Calculations with PBEsol in VASP 6.6.1 are used to find the pressure at which TiC (rock salt) has a maximum zone-centre phonon frequency without LO shift of 561.4 cm⁻¹, to within 2.0 cm⁻¹. No settings other than 0, 3, 6 and 12 GPa were considered in the runs.

At 0 GPa, the first run yields 539.9 cm⁻¹.

Since the value at the extreme setting was already too low, the search is limited to the settings on one side. 6 GPa is tried next and gives 561.4 cm⁻¹. This result lies within the tolerance, so no further runs are made.